Target: a volume per atom of 13.12 Å³ for SiGeN2O (P2_1), with a tolerance of 0.02 Å³. We vary the strain along [010] under uniaxial stress and calculate each case with PBE in VASP 6.6.1. The available runs are at -2, -1, 0, +1 and +2 % only.

The first calculation is at 0 %, and it gives 13.32 Å³.

We are too high at the moment. We know that stretching a crystal usually gives it more volume. That points to -2 %, which gives 13.11 Å³.

That is within the tolerance, so the search stops here.

Between the runs, a setting of about -1.90 % would hit 13.12 Å³ exactly.